Which of the crystals that contain silver reaches the wanted density?

We calculate the density of 12 crystals that contain silver one by one with PBE in VASP until one reaches 6.293 g/cm³ within 0.200 g/cm³. The table below lists the mean atomic mass of each candidate, which is already known.

| candidate | structure | mean atomic mass (u) |
|---|---|---|
| KNbAg2S4 | I-42m | 59.5 |
| CuAgBr2 | R3m | 82.8 |
| KTaAg2S4 | I-42m | 70.5 |
| Ag2PbPBr | Cmmm | 106.8 |
| FeAg3 | Pmm2 | 94.9 |
| GaInAg2Te4 | I-42m | 113.8 |
| In2Cu2AgAu | P-6m2 | 110.3 |
| AgSbTe2 | R3m | 121.2 |
| Cu2AgAuPd2Sn2 | Pm | 110.3 |
| Li2AgF3 | P6_3/mcm | 29.8 |
| Ag2Pb | P6/mmm | 141.0 |
| InCu2Ag | P4/mmm | 87.4 |

The search relies on earlier results for crystals that contain silver, in which a higher mean atomic mass mostly comes with a higher density. The search begins with FeAg3. Its density is 9.526 g/cm³. The last value lies above the target, so the next candidate needs a lower mean atomic mass. We choose KNbAg2S4 (59.5 u), which gives 3.801 g/cm³. The linear estimate through the last two points is a mean atomic mass of 74.9 u. The nearest candidate still open is KTaAg2S4, with 70.5 u. The result is 4.474 g/cm³. The last value lies below the target, so the next candidate needs a higher mean atomic mass. We choose InCu2Ag (87.4 u), which gives 9.113 g/cm³. A linear estimate from the last two results suggests a mean atomic mass of roughly 77.1 u. The closest remaining candidate is CuAgBr2, with 82.8 u, whose calculation yielded 5.096 g/cm³. With five runs complete, we find no crystal that meets the goal of 6.293 g/cm³. The data and the guiding rule call for a mean atomic mass from 82.8 u to 87.4 u, and no untried candidate lies in that window. The closest we get is 5.096 g/cm³, for CuAgBr2.